Using PET-MAD-S 1.6+D3(BJ) in UPET, we calculate the lattice parameter a of 10 crystals of space group P-31m one at a time until one reaches 7.278 Å, within 0.090 Å. For each candidate, the table gives the known mean atomic mass.

| candidate | mean atomic mass (u) |
|---|---|
| MgSn2Br6 | 82.35 |
| GeBiTe3 | 132.88 |
| CaLiAlF6 | 20.89 |
| Pt2SnS6 | 77.91 |
| ZrHf2Se6 | 102.45 |
| MgPb2Br6 | 102.01 |
| Zr2PtS6 | 63.32 |
| SrBi2O6 | 66.84 |
| SrRu2O6 | 42.86 |
| CdAs2O6 | 39.81 |

Earlier results on crystals of space group P-31m point to a trend: where the mean atomic mass is higher, the lattice parameter a is mostly larger. This trend guides the choice.

First we calculate CaLiAlF6, which gives a lattice parameter a of 5.039 Å.

That is too low, so we turn to a crystal with a higher mean atomic mass: ZrHf2Se6, with 102.45 u. It gives 6.505 Å.

The value is too low. Next comes GeBiTe3, whose mean atomic mass of 132.88 u is higher, and it gives 7.268 Å.

That value matches the target, 7.278 Å, and the search ends after three runs.